This section determines the strain along [11-20] under uniaxial stress at which the volume per atom of Co5Ni2Si2Ge2 (P3m1) equals 11.39 Å³ to within 0.01 Å³, using PBEsol calculations in VASP 6.6.1. Calculations can be carried out only at -1, 0, +1 and +2 %.

At +1 %, the first calculation yields 11.36 Å³. The current value is too low. It is known that stretching a crystal usually gives it more volume. The search therefore moves to +2 %, which yields 11.41 Å³. The search ends without a suitable setting. Although 11.39 Å³ lies between the results for the adjacent settings +1 % and +2 %, both fall outside the tolerance. The nearer result is that for +2 %, 11.41 Å³, and a straight line between the two reaches the target at about +1.6 %.